At which biaxial strain in the (100) plane does NiPd2PtSi2 (P-4m2) reach a density of states near the Fermi level of 0.531 states/eV per atom, within 0.004 states/eV per atom? We determine this by PBEsol calculations with GPAW. The runs can only be carried out at the following settings: -1.5, -0.75, 0, +0.75 and +1.5 %.

The first run, at -0.75 %, gives 0.481 states/eV per atom. This is too low, and one point alone does not tell us which way to move. The second run, at -1.5 %, gives 0.461 states/eV per atom. Wrong direction. A run on the other side, at 0 %, gives 0.505 states/eV per atom. A straight line through the last two runs reaches the target at about +0.89 %. The nearest available setting is +0.75 %, which gives 0.530 states/eV per atom. Since this value is within the tolerance, we stop here, after four runs.